# Band gap of crystals of space group I-4m2 and selection of a candidate

This search concerns 13 crystals of space group I-4m2, of which one with a band gap within 0.30 eV of 6.95 eV is to be found. Each candidate is evaluated separately in GPAW 26.7.0 with HSE06@PBE. These calculations start from structures relaxed with a different method, PBE.

Known values of the mean atomic mass for all candidates are given in the following table.

```
candidate	mean atomic mass (u)
Hf2SiSnO8	52.65
Hf2GeSnO8	56.36
CsGaF4	46.44
Cd3Te2S	104.08
HfSi2SnO8	40.11
HfSiO4	45.10
AlGa2SbP2	58.36
RbGaF4	38.53
HfSi2GeO8	36.27
Hf2SiPbO8	60.02
NaGaF4	28.12
KGaF4	30.80
Zn3Te2S	80.57
```

Earlier results for crystals of space group I-4m2 show that those with a higher mean atomic mass mostly have a smaller band gap. This is used to guide the choice of candidates.

1. A first calculation for Hf2SiSnO8 gave a band gap of 5.13 eV.
2. To bring the value up, the next pick had a lower mean atomic mass. It was HfSi2GeO8, whose mean atomic mass was 36.27 u, and the result was 2.86 eV.
3. Against the expected trend, HfSi2GeO8 moved the value further from the target. Factors other than the mean atomic mass therefore play a part, and the search goes on. Being below the target, the result points to a lower mean atomic mass. For NaGaF4 (mean atomic mass 28.12 u), the calculation gave 6.89 eV.

The result lies within the tolerance, and the crystal is taken as the one that was looked for.